The search looks among 9 crystals of three elements for one with an electronic permittivity of 12.72 ± 0.40. Candidates are calculated one by one with PBE+D3(BJ) in VASP. For each candidate, the band gap is known from earlier calculations:

```
candidate,structure,band gap (eV)
ZrTiCl8,P2,2.452
MgHgBr4,P-4m2,2.002
Cu2WS4,P-42m,1.249
Mg4I7Br,P3m1,3.487
WMoS4,P-3m1,0.791
WMo3Se8,P-6m2,0.739
CdHgCl4,C2/m,2.307
WMo3S8,Cm,0.814
ZrHfCl8,P2,3.613
```

The search draws on a trend seen earlier for crystals of three elements: a larger band gap mostly comes with a lower electronic permittivity.

For Mg4I7Br, the first candidate, the electronic permittivity comes out at 4.24. Below target, so the search moves to Cu2WS4, with a smaller band gap (1.249 eV), and obtains 6.36. Since the value is below the target, the next candidate has a smaller band gap: WMo3Se8 at 0.739 eV, giving 14.05. A linear estimate from the last two results points to a band gap near 0.827 eV. The closest remaining candidate is WMo3S8, at 0.814 eV, with 12.69. The search therefore ends: this is the crystal sought.